Goal: an elastic constant C44 of 58.7 GPa (tolerance 4.0 GPa) among 16 crystals of space group P4/mmm. Method: PBEsol in the unnamed code, one candidate per run. From earlier calculations I already have the volume per atom for every candidate, as shown in the following table.

```
candidate,volume per atom (Å³)
ZrSF2,21.0
TiNbAsC,13.9
Ba2ZrHfO6,14.5
HfCrCN,10.4
Al5PtW2,15.0
NaLaTi2O6,11.5
AgPt,15.7
InCuAu2,16.6
VAu3,16.1
LaSc2S4Cl,27.8
CoCuSn4,20.2
Al2RhMo,14.0
NbPtMo2,15.7
TaAlIr2,14.5
NbAl6W,15.3
SrAl2Ag,21.3
```

Earlier results for crystals of space group P4/mmm link the two properties: a larger volume per atom mostly means a lower elastic constant C44. I pick the candidate accordingly.

I began with Al2RhMo, whose elastic constant C44 I calculated as 118.3 GPa.

The result is above the target. Next came CoCuSn4, with a larger volume per atom of 20.2 Å³, which gave 32.8 GPa.

The two latest results, joined by a straight line, point to a volume per atom of roughly 18.3 Å³. I chose InCuAu2, whose volume per atom of 16.6 Å³ is closest, and got 45.2 GPa.

The result is below the target. Next came NbAl6W, with a smaller volume per atom of 15.3 Å³, which gave 107.2 GPa.

From a straight line through the last two results, the target lies at a volume per atom of about 16.3 Å³. The run for VAu3, the nearest remaining candidate at 16.1 Å³, gave 58.3 GPa.

This crystal is the one I was looking for.